**Crystals that contain zirconium with a chosen bulk modulus**

Among 11 crystals that contain zirconium, one is wanted with a bulk modulus of 116.8 GPa, give or take 6.0 GPa. The bulk modulus comes from SevenNet-0 calculations in SevenNet, run for one candidate at a time.

From earlier calculations, the candidates have the following values of volume per atom.

| candidate | volume per atom (Å³) |
|---|---|
| CaZrAl2O6 (P4/mmm) | 10.1 |
| Ba4Zr2SnPbO12 (I4/mmm) | 15.5 |
| ZrNbO4 (Pmmm) | 12.8 |
| ZrTiVN3 (I4mm) | 10.4 |
| ZrNbN2 (P4/nmm) | 12.0 |
| Ba3ZrSn2O9 (P4/mmm) | 14.9 |
| ZrHfTi2N4 (P4mm) | 10.9 |
| Zr2GaC (P6_3/mmc) | 17.4 |
| ZrZn2Cu3 (P-3m1) | 14.6 |
| ErZrHf2 (Pmm2) | 24.3 |
| ZrNiSi2 (Pmn2_1) | 14.4 |

For crystals that contain zirconium, earlier results point to a simple pattern: the volume per atom and the bulk modulus tend to move in opposite directions. A larger volume per atom mostly means a lower bulk modulus, and the choice follows from that.

The first crystal calculated is CaZrAl2O6. Its bulk modulus is 200.0 GPa.

To bring the value down, a crystal with a larger volume per atom is needed. Ba3ZrSn2O9, with a volume per atom of 14.9 Å³, gives 142.3 GPa.

From a straight line through the last two points, the target corresponds to a volume per atom of roughly 17.0 Å³. Among the remaining crystals, Zr2GaC with 17.4 Å³ comes closest. It gives 120.4 GPa.

That is close enough to 116.8 GPa, which makes this the crystal the search was after.